### Volume per atom target across crystals of four elements

Which of 11 crystals of four elements has a volume per atom of 23.972 Å³, within 0.600 Å³? Candidates are calculated one by one with PBE in the unnamed code.

Candidates with their known mean atomic mass:

```
candidate	structure	mean atomic mass (u)
Si3SnPbC3	P3m1	55.77
AlGa2InS6	Cm	47.36
AlBPN	P3m1	20.69
TiSi3SnC3	P3m1	35.86
Na4MnTe2Cl2	I4/mmm	52.56
BaCdAsF	P4/nmm	85.92
SiGe2SnO8	P1	35.00
Ba3Nb2MnO9	P-3m1	53.12
KIn2AgSe4	I-4	86.56
Zn2Ge2AsP3	C2	55.48
ZrHf2TiO8	R3m	52.01
```

Earlier results for crystals of four elements show that a higher mean atomic mass mostly comes with a larger volume per atom. This guides the choice of candidate.

AlBPN is run first and gives 11.638 Å³. Result too low. Next candidate Si3SnPbC3, mean atomic mass 55.77 u, higher than before. Result 16.447 Å³. This lies below the target. A crystal with a higher mean atomic mass is tried next: BaCdAsF, at 85.92 u. The result is 23.966 Å³. That matches the target of 23.972 Å³, so this crystal is the answer. Search closed after three runs.